Screening crystals that contain iron by longitudinal speed of sound

This page tracks a search among 11 crystals that contain iron. The goal is a longitudinal speed of sound of 3.841 km/s, give or take 0.080 km/s. Candidates are calculated one by one with SevenNet-0 in SevenNet.

Each candidate comes with a known mean atomic mass, shown here.

```
candidate       structure  mean atomic mass (u)
FeNiSiGe             P2_1                 53.81
ZrFeO3                R3c                 39.01
Fe2Ni5Pd             Pmmm                 63.95
Fe2Ni2PdPt3          Cmmm                115.09
Fe5Ni2Pt3          P4/mmm                 98.19
FeSO4F               C2/c                 24.41
TiFeSb       half-Heusler                 75.16
La2ScFeO6           P-6m2                 47.46
Fe5Ni3               Cmmm                 56.91
Fe2PdPt              Pmmm                103.30
FeNi2Pt12            I4/m                167.61
```

We pick candidates using earlier results for crystals that contain iron. In that group, a higher mean atomic mass mostly means a lower longitudinal speed of sound. The first candidate is Fe5Ni2Pt3. Its longitudinal speed of sound comes out as 4.660 km/s. Since the value is too high, we look for a higher mean atomic mass. Fe2Ni2PdPt3 has 115.09 u. It gives 4.158 km/s. Too high. We move to a higher mean atomic mass and try FeNi2Pt12 (167.61 u). The result is 3.854 km/s. The result is close enough to the target. So this crystal is the one we wanted.